The task is to find, among 15 films that contain oxygen, a crystal whose minimum direct gap is 1.44 eV. A deviation of 0.10 eV is allowed. The calculations use r2SCAN in VASP 6.6.1, one crystal after another.

Start with what is known. Earlier calculations give the following mean nearest-neighbour distances for the candidates.

```json
[
  {"candidate": "LaCuO2(11-20)", "crystal structure": "R-3m", "film": "7.7 Å", "mean nearest-neighbour distance (Å)": 1.92},
  {"candidate": "HfO2(001)", "crystal structure": "Pbca", "film": "15.1 Å", "mean nearest-neighbour distance (Å)": 2.05},
  {"candidate": "MgZn2O3(010)", "crystal structure": "Imm2", "film": "9.7 Å", "mean nearest-neighbour distance (Å)": 1.92},
  {"candidate": "Ta2ZnO6(100)", "crystal structure": "P4_2/mnm", "film": "7.1 Å", "mean nearest-neighbour distance (Å)": 1.90},
  {"candidate": "Na2TeO3(100)", "crystal structure": "Pma2", "film": "5.3 Å", "mean nearest-neighbour distance (Å)": 2.08},
  {"candidate": "BaSrO2(11-20)", "crystal structure": "P-6m2", "film": "3.6 Å", "mean nearest-neighbour distance (Å)": 2.42},
  {"candidate": "SiGeO4(110)", "crystal structure": "I4_1md", "film": "4.3 Å", "mean nearest-neighbour distance (Å)": 1.73},
  {"candidate": "CsO(010)", "crystal structure": "Immm", "film": "6.4 Å", "mean nearest-neighbour distance (Å)": 2.18},
  {"candidate": "TiGeO4(100)", "crystal structure": "P-42_1m", "film": "9.1 Å", "mean nearest-neighbour distance (Å)": 1.85},
  {"candidate": "ZrO2(010)", "crystal structure": "P2_1/c", "film": "5.2 Å", "mean nearest-neighbour distance (Å)": 1.98},
  {"candidate": "Zn2SnO4(010)", "crystal structure": "Pbam", "film": "4.9 Å", "mean nearest-neighbour distance (Å)": 1.92},
  {"candidate": "Li2SiO3(110)", "crystal structure": "Cmc2_1", "film": "4.6 Å", "mean nearest-neighbour distance (Å)": 1.67},
  {"candidate": "La2O3(10-11)", "crystal structure": "P-3m1", "film": "11.8 Å", "mean nearest-neighbour distance (Å)": 2.29},
  {"candidate": "HfSiO4(110)", "crystal structure": "I4_1/amd", "film": "7.0 Å", "mean nearest-neighbour distance (Å)": 1.71},
  {"candidate": "Al2Si2O7(001)", "crystal structure": "C2/c", "film": "4.4 Å", "mean nearest-neighbour distance (Å)": 1.62}
]
```

Among films that contain oxygen, a larger mean nearest-neighbour distance mostly goes with a smaller minimum direct gap. This is known from earlier results, and it guides our choice.

First we calculate HfSiO4(110). This gives 4.89 eV. Too high. We move to a larger mean nearest-neighbour distance and choose La2O3(10-11) (2.29 Å). This gives 1.50 eV. So this is the crystal we wanted. The search took two runs.